### Selection of a candidate from crystals with the antifluorite structure on the basis of bulk modulus

This section describes a search among 11 crystals with the antifluorite structure for a bulk modulus of 103.1 GPa (tolerance 4.0 GPa). Candidates were calculated sequentially with SevenNet-0 in SevenNet 0.13.0.

For reference, the values of volume per atom obtained in earlier calculations are summarised below for all candidates.

| candidate | volume per atom (Å³) |
|---|---|
| Ga2Au | 19.97 |
| Pd2Si | 15.79 |
| Cu2Ge | 15.16 |
| Mg2Sb | 27.16 |
| Hf2Co | 19.75 |
| Mg2Ge | 22.03 |
| Be2Ge | 13.44 |
| Al2Au | 18.58 |
| Mg2Sn | 26.38 |
| In2Cd | 28.43 |
| Mg2Pb | 27.67 |

Among crystals with the antifluorite structure, a larger volume per atom has in earlier results mostly gone with a lower bulk modulus. The selection of candidates was guided accordingly.

1. For Mg2Pb, taken first, the result is 32.4 GPa.
2. Being below the target, this result points to a smaller volume per atom. Al2Au, with 18.58 Å³, was therefore calculated next and gives 107.0 GPa.

This crystal is therefore the one sought, and the search ends here.